Tuning the volume per atom of FeRuBi2O6 (R3) by biaxial strain in the (0001) plane

At which biaxial strain in the (0001) plane does the volume per atom of FeRuBi2O6 (R3) come to 12.953 Å³, within 0.020 Å³? Calculations with MACE-MPA-0 in MACE answer this. Runs are available only at the following settings: -1.6, -0.8, 0, +0.8 and +1.6 %.

A first run at -0.8 % yields 12.911 Å³. The value so far is too low. Since stretching a crystal usually gives it more volume, the next setting to try is +0.8 %, and it gives 13.162 Å³. The target sits between what -0.8 % and +0.8 % give, so the run at 0 % comes next and yields 12.996 Å³. Here the search runs out of settings. The result for -0.8 % and the result for 0 % sit on either side of 12.953 Å³, but neither is within the tolerance. Of the two, -0.8 % comes closest with 12.911 Å³. Joining the two results with a straight line reaches 12.953 Å³ near -0.40 %.